## Finding a crystal with the wanted density among crystals of two elements

We have 16 crystals of two elements and want the one whose density is 10.2 g/cm³, give or take 0.4 g/cm³. Using PBEsol in GPAW 26.7.0, we compute the density candidate by candidate. Here are the candidates with their known mean atomic mass:

| candidate | structure | mean atomic mass (u) |
|---|---|---|
| AlRu3 | Immm | 83 |
| TaAl2 | P6_222 | 78 |
| Mg5Ag3 | Amm2 | 56 |
| GeC | Cm | 42 |
| In2Ag | I4/mmm | 113 |
| GaN | rock salt | 42 |
| YCd | CsCl type | 101 |
| Rb2S | antifluorite | 68 |
| NaGa4 | I4/mmm | 60 |
| CrIr3 | Cu3Au type | 157 |
| Si3Ge5 | Pmm2 | 56 |
| MgPd3 | Cu3Au type | 86 |
| Co2Ge | P6_3/mmc | 63 |
| CuMo | P4/nmm | 80 |
| HfNb3 | P-6m2 | 114 |
| LiTa3 | Pm-3n | 137 |

Among crystals of two elements, a higher mean atomic mass mostly goes with a higher density, according to earlier results. That helps us pick the next candidate.

The first candidate, GeC, comes out at 5.7 g/cm³.

Since the result is below the target, we pick CuMo, with a higher mean atomic mass of 80 u. Result: 9.7 g/cm³.

A linear estimate from the last two results points to a mean atomic mass of roughly 85 u. The closest remaining candidate is MgPd3, at 86 u, which gives 9.6 g/cm³.

For MgPd3, the value went the wrong way despite the rule of thumb. Clearly the mean atomic mass does not decide everything, and the search continues. Since the result is below the target, we pick YCd, with a higher mean atomic mass of 101 u. Result: 6.7 g/cm³.

The result for YCd moved away from the target, against the rule of thumb, so the mean atomic mass is not all that counts. We carry on with the search. Since the result is below the target, we pick LiTa3, with a higher mean atomic mass of 137 u. Result: 13.6 g/cm³.

Going by a straight line through the last two points, a mean atomic mass of about 119 u should hit the target. The nearest candidate left is HfNb3 (114 u), giving 10.1 g/cm³.

So this is the crystal we wanted, and the search ends here.